The goal was to identify which of 10 crystals of space group P3m1 has an elastic constant C13 of 30.17 GPa to within 2.00 GPa. For this purpose, the elastic constant C13 was calculated with PBEsol in VASP, one candidate after another.

Earlier calculations provide the volume per atom for each candidate, and these values are collected in the following table.

```
candidate	volume per atom (Å³)
GaB2As3	16.42
Al2GaInSb4	30.44
CaMg2AsP	22.03
InNi2AuBi	17.75
Al3Sb2As	27.14
Si7Sn	21.56
LaEuO3	15.02
AlGa3PN3	13.00
HfTi2CN2	10.26
ZnCd3Te2Se2	29.61
```

For crystals of space group P3m1, a larger volume per atom has mostly been found alongside a lower elastic constant C13 in earlier results, which informed the order in which candidates were examined.

The first candidate, InNi2AuBi, gives an elastic constant C13 of 84.31 GPa. The value exceeds the target, and we therefore selected Al3Sb2As, whose volume per atom of 27.14 Å³ is larger. Its calculation gives 31.90 GPa. Its value matches the target of 30.17 GPa within the tolerance, so this is the crystal that was sought.